Of 10 crystals that contain magnesium, one is sought whose band gap is 3.277 eV, within 0.100 eV. Runs use LDA in FLEUR, one candidate after another. The structures used here were relaxed in advance at the PBEsol level.

The table lists the mean atomic mass of each candidate, which is already known.

| candidate | structure | mean atomic mass (u) |
|---|---|---|
| MgZnO2 | I-42d | 30 |
| Mg3Cd | Cu3Au type | 46 |
| Mg3AsP | Cmme | 36 |
| MgPdSb | half-Heusler | 84 |
| Mg3SeS2 | I-4m2 | 36 |
| NaLaMg4Sb4 | P2/m | 75 |
| Mg2HfB6 | R-3m | 32 |
| MgZrBi2 | R-3m | 133 |
| MgSn3S4 | Pm-3m | 64 |
| MgS | P6_3mc | 28 |

Earlier results suggest a rule for crystals that contain magnesium. Those with a higher mean atomic mass mostly show a smaller band gap, and the next candidate is picked accordingly.

1. First candidate: MgZnO2. It gives 1.973 eV.
2. That is too low, so next comes a crystal with a lower mean atomic mass: MgS, at 28 u. It gives 3.210 eV.

This crystal is the one sought. The search is complete after two runs.